### Locating a crystal with a specified band gap among crystals of two elements

The question was which of 9 crystals of two elements had a band gap of 2.4 eV, within 0.2 eV. The band gap was calculated for one candidate at a time with HSE06 in PySCF. The crystal structures had been relaxed with r2SCAN before these calculations were made. The table below gives the mean atomic mass of every candidate, which was known beforehand.

```
candidate	structure	mean atomic mass (u)
CuCl	zinc blende	49.50
TiS2	I-42d	37.33
CaSe	rock salt	59.52
AlSb	wurtzite	74.37
SiC	wurtzite	20.05
CaCl2	Pnnm	36.99
Cu2Se	Pn-3m	68.69
MgCl2	Pnnm	31.74
CdS	wurtzite	72.23
```

Among crystals of two elements, earlier results had shown that a higher mean atomic mass was mostly accompanied by a smaller band gap. I used this to choose the next candidate. Starting with CaCl2, the band gap was found to be 6.9 eV. The value exceeded the target, and AlSb, whose mean atomic mass of 74.37 u was higher, was calculated next. It gave 1.5 eV. The last two results, joined by a straight line, pointed to a mean atomic mass of about 68.14 u. The nearest remaining candidate, Cu2Se with 68.69 u, gave 2.5 eV. This crystal therefore matched the target of 2.4 eV, and the search was complete after three runs.